# Finding the strain along [0001] under uniaxial stress at which MoSeS (P-6m2) reaches a target density

For MoSeS (P-6m2), the strain along [0001] under uniaxial stress is sought at which the density equals 6.364 g/cm³ to within 0.006 g/cm³. The runs use LDA in SIESTA. Calculations can be done at -1, -0.5, 0, +0.5 and +1 % and at no other setting.

A first calculation at 0 % yields 6.309 g/cm³.

It is known that stretching a crystal usually lowers its density. With the current value too low, the search continues at -0.5 %, which yields 6.337 g/cm³.

By a linear estimate from the last two runs, the target lies at about -0.98 %. The next run is at -1 %, the nearest available setting, and gives 6.366 g/cm³.

The result lies close enough to 6.364 g/cm³, so the search stops after three runs.

The following table gives each of these runs in order of execution.

```
strain (%),density (g/cm³)
0,6.309
-0.5,6.337
-1,6.366
```